Data for Mg3CdS4 (P-43m): band gap against biaxial strain in the (111) plane

For Mg3CdS4 (P-43m), the biaxial strain in the (111) plane is to be found at which the band gap equals 4.865 eV to within 0.010 eV. The question is answered by calculations with GLLB-SC, using GPAW 26.7.0. Relaxation of the crystal structures had been carried out with PBEsol in advance. No settings other than -4.5, -3, -1.5 and 0 % were considered in the calculations.

At 0 %, the first run yields 4.899 eV. A value that was too high was obtained in the first run, which used one of the two extreme settings. The remaining candidates all lay on one side, and -3 % was taken next. The result was 4.783 eV.

By a linear estimate from the last two runs, the target lies at about -0.9 %. The run is made at the nearest available setting, -1.5 %, and gives 4.866 eV. This value lies within the tolerance, so the search was concluded after three runs.